The biaxial strain in the (110) plane required for the band gap of SiGe (zinc blende) to reach 0.202 eV, within a tolerance of 0.020 eV, is located by a series of PW91 runs in ABINIT 10.8.3. The geometries used here were obtained from an earlier relaxation with PBEsol. Runs could be performed at 0, +1.2, +2.4 and +3.6 % only.

The search is started at +1.2 %, where 0.479 eV is obtained.

The result is too high. Since a single run does not indicate which direction to take, a further calculation at +2.4 % is made, yielding 0.395 eV.

The change was in the correct direction yet insufficient. A run further along, at +3.6 %, yields 0.189 eV.

The tolerance is therefore satisfied, and the search was completed after three runs.

The setting corresponding to exactly 0.202 eV is estimated by interpolation at roughly +3.52 %.